The task is to find, among 11 crystals that contain aluminium, a crystal with a Young's modulus of 84.0 GPa within 7.0 GPa. We calculate one candidate after another with MACE-MPA-0, using MACE.

The following table shows the volume per atom of the candidates, which earlier calculations provide.

```
candidate,volume per atom (Å³)
AlGaIn2AsP3 (Cm),24.26
Al6CoRh3Ru2 (Pmmm),13.24
Al2GaInS6 (P-3m1),20.14
Al4In3As6P (Cm),25.38
ScAlGaBN4 (Aem2),10.21
AlInBiAs (P3m1),30.83
Y2AlInO6 (R3),12.73
AlP (Pa-3),19.31
AlGa2As2N (Imm2),18.54
Mg3Al (Cu3Au type),20.98
AlNi2Sb (P4mm),14.99
```

For crystals that contain aluminium, earlier results link a larger volume per atom to a lower Young's modulus in most cases, and this guides the choice. We begin the search with AlInBiAs. Its Young's modulus comes out as 29.8 GPa. With the result below the target, we turn to a smaller volume per atom. The candidate Al4In3As6P has a volume per atom of 25.38 Å³ and gives 74.4 GPa. From a linear estimate based on the last two results, we expect the target near a volume per atom of 24.21 Å³. The nearest remaining candidate is AlGaIn2AsP3, at 24.26 Å³, which yields 89.1 GPa. This matches 84.0 GPa within the tolerance, so the search ends here after three runs.